### Search over biaxial strain in the (100) plane for a target strain normal to the plane in GaIn3Bi4 (Pmm2)

For GaIn3Bi4 (Pmm2) we set out to find the biaxial strain in the (100) plane at which its strain normal to the plane reaches −1.51 %, within 0.30 %, by calculation with PBEsol in VASP. Only the settings -2.4, -1.2, +1.2 and +2.4 % were available for runs, and no values between them have been computed.

Our starting point was −2.4 %, where the calculation gave 3.10 %. Since a crystal that is stretched in a plane usually gets thinner across it, and the value found so far was too high, the search shifted to −1.2 %, where the result was 1.51 %. Drawing a straight line through the two most recent results puts the target near +1.1 %. We therefore chose +1.2 %, which is as close as the settings allow, and found −1.61 %. This lies within the tolerance, so the search ended here after three runs.